Our aim was to locate the strain along [001] under uniaxial stress at which ZrSi4GeN8 (Pm) has a minimum direct gap of 3.179 eV, allowing a deviation of 0.009 eV, and we did this through a series of mBJ calculations in VASP 6.6.1. We took the crystal structures as relaxed earlier with PBE. The set of settings we were able to run comprises 0, +1, +2 and +3 % and nothing else.

At 0 %, the first calculation returned 3.360 eV. Since the first result was too high and had come from a setting at the edge of the range, every remaining candidate lay on a single side of it. The search moved to +2 %, and this run gave 3.243 eV. Drawing a straight line through the two most recent results puts the target near +3.1 %. We therefore chose +3 %, which is as close as the settings allow, and found 3.183 eV. The result matches the target of 3.179 eV within the tolerance, and with three runs made the search was finished.

The runs discussed in this report are summarised below, arranged in the order in which they were performed.

| strain (%) | minimum direct gap (eV) |
|---|---|
| 0 | 3.360 |
| 2 | 3.243 |
| 3 | 3.183 |